Which of 11 crystals that contain oxygen has a density of 8.17 g/cm³, to within 0.10 g/cm³? The density is calculated for one candidate at a time, with PBEsol in the unnamed plane-wave code.

For every candidate, the mean atomic mass is already known and is given in the following table.

```
candidate  structure  mean atomic mass (u)
CaPdS2O         Cmcm                  45.3
Fe2O3           R-3c                  31.9
TaNb2WO8         P-1                  56.5
SnTeO4          Pnma                  51.7
GdGa3O6         C2/m                  46.2
NbSb2O3       P4/mmm                  64.1
GeO2          P3_121                  34.9
Ga3InO6           Cm                  42.0
MnCr2O4       spinel                  31.8
KEuHfCrO6      F-43m                  51.8
Zn2Cd3O5      I4/mmm                  54.8
```

Previous work on crystals that contain oxygen shows that a higher mean atomic mass mostly comes with a higher density, which gives us a sensible order in which to try the candidates.

1. Our first candidate, Ga3InO6, gives 5.99 g/cm³.
2. To bring the value up, we pick a crystal with a higher mean atomic mass: TaNb2WO8, at 56.5 u. This gives 8.18 g/cm³.

TaNb2WO8 meets the target with 8.18 g/cm³, after two runs.